Which of 10 crystals that contain magnesium reaches a bulk modulus of 79.66 GPa, within 6.00 GPa? We answer this with LDA in CP2K 2026.2, calculating one candidate at a time.

Each candidate already has a formation energy from earlier calculations. The table collects these values.

```
candidate,structure,formation energy (eV/atom)
Mg3ZnF8,Pmmm,-3.362
MgZnO2,R-3m,-2.196
MgTiO3,R-3,-3.245
Mg2TiSiO6,R3,-3.103
MgS,wurtzite,-1.442
MgSiP2,I-42d,-0.408
MgO,rock salt,-2.857
KYMgN2,P-4m2,-0.876
MgZn2Cd3Te6,P31m,-0.447
MgS,rock salt,-1.530
```

This trend holds for crystals that contain magnesium in earlier results: as the formation energy gets higher, the bulk modulus mostly gets lower. It guides which candidate comes next.

1. The search begins with MgTiO3, which gives 184.79 GPa.
2. That is too high, so the next candidate has a higher formation energy: MgS (wurtzite), at -1.442 eV/atom. It gives 58.60 GPa.
3. A linear estimate from the last two results places the target near a formation energy of -1.743 eV/atom. The closest remaining candidate is MgS (rock salt), at -1.530 eV/atom, which yields 80.40 GPa.

This crystal reaches the target of 79.66 GPa within the tolerance, and the search stops.